The question in this section is which of 11 crystals that contain oxygen has a density of 7.8 g/cm³, to within 0.1 g/cm³. The density was calculated one candidate at a time with SevenNet-l3i5 in SevenNet 0.13.0. Below is a table of the candidates with their mean atomic mass, which is already known.

```
candidate  structure  mean atomic mass (u)
SiGeO4        P6_3mc                 27.45
La2TiSnO6        R-3                 54.04
Y3GaO6            R3                 43.24
LaScTa2O8        I-4                 56.15
GaBiO3      P6_3/mmc                 65.34
HgSnCO           R3m                 86.83
RbLiTa2O6        R32                 55.03
TiSnO2          R-3m                 49.64
Mn2SiO4       spinel                 28.85
Sr2TiMnO6     P4/mmm                 37.40
LuBO3           R-3c                 46.76
```

In earlier results for crystals that contain oxygen, the mean atomic mass and the density mostly rise together, with a higher mean atomic mass going with a higher density, and this guided the choice.

The calculation for La2TiSnO6, the first candidate, gives 6.1 g/cm³. The value is below the target, so the next candidate has a higher mean atomic mass. This is GaBiO3 (65.34 u), which gives 7.8 g/cm³. This meets the target: GaBiO3 gives 7.8 g/cm³, after two runs altogether.